We seek the pressure at which Ta2O5 (C2/c) has a lattice parameter b of 4.8718 Å (tolerance 0.0040 Å). The lattice parameter b is calculated with PBEsol, using VASP. The runs are restricted to 0, 2, 4 and 6 GPa, and no other settings are available.

A first calculation at 2 GPa yields 4.8435 Å. So far the result is too low, and pressure usually shortens the lattice parameters. This points to 0 GPa, where we obtain 4.8716 Å. The result agrees with the target of 4.8718 Å within the tolerance, so no further runs are needed.